Among 8 crystals of space group P-43m that contain selenium, we look for one with a transverse speed of sound of 2.5 km/s, within 0.1 km/s. Each candidate is calculated in turn, using LDA in VASP 6.6.1. As a guide, the following table lists the mean atomic mass of each candidate, which is known beforehand.

```
candidate  mean atomic mass (u)
Zn3BeSe4                     65
Cd4TeSe3                    102
Cd3HgSe4                    107
Zn3HgSe4                     89
ZnBe3Se4                     51
Zn4Te3Se                     90
Mg4Te3Se                     70
Cd4Te3Se                    114
```

We choose with a rule drawn from earlier results for crystals of space group P-43m that contain selenium: a higher mean atomic mass mostly means a lower transverse speed of sound.

We start with ZnBe3Se4, whose transverse speed of sound comes out as 3.1 km/s. The result lies above the target. We therefore move to Mg4Te3Se, with a higher mean atomic mass of 70 u, and obtain 1.8 km/s. A linear estimate based on the last two results suggests a mean atomic mass of about 60 u. We therefore calculate Zn3BeSe4, whose mean atomic mass of 65 u is the nearest remaining, and find 2.5 km/s. So this crystal is the answer, matching 2.5 km/s closely enough.